Search among crystals of two elements for a specified volume per atom

Among 10 crystals of two elements, one is sought whose volume per atom equals 21.2 Å³ to within 0.7 Å³. Calculations with BP86 in GPAW 26.7.0 are made for a single candidate at a time.

For each candidate, the mean atomic mass is available in advance, as follows.

```
candidate	mean atomic mass (u)
SiC (P6_3mc)	20.05
AlN (wurtzite)	20.49
PtTe2 (CdI2 type)	150.09
GaAs (wurtzite)	72.32
GaP (wurtzite)	50.35
SrAl4 (I4/mmm)	39.11
MoTe2 (P6_3/mmc)	117.05
SiC (wurtzite)	20.05
InAs (wurtzite)	94.87
CdS (wurtzite)	72.23
```

For crystals of two elements, previous results indicate that the volume per atom is mostly larger where the mean atomic mass is higher, and the search makes use of this.

The search starts with SiC (wurtzite), which gives 10.6 Å³. This is too low, so a crystal with a higher mean atomic mass comes next: GaAs, whose mean atomic mass is 72.32 u. It gives 24.2 Å³. Drawing a straight line through the two latest results gives a mean atomic mass of about 60.79 u. GaP, with 50.35 u, is the nearest of those remaining and gives 21.3 Å³. This is the crystal that was sought, and the search ends here.